The question is simple to state: what biaxial strain in its plane gives WS2 (single layer) a minimum direct gap of 1.800 eV, to within 0.030 eV? Calculations with LDA (VWN) in FLEUR provide the answer. The crystal structures used here had already been relaxed with LDA. For this question, I am limited to -1.5, 0, +1.5 and +3 %.

I start with a run at 0 % and obtain 1.998 eV. Since the result lies above the target and one run says nothing about the direction, I add a run at +1.5 %, which gives 1.781 eV.

The result is close enough to the target, so I end the search after two runs. To hit 1.800 eV exactly, interpolation between the runs points to about +1.37 %.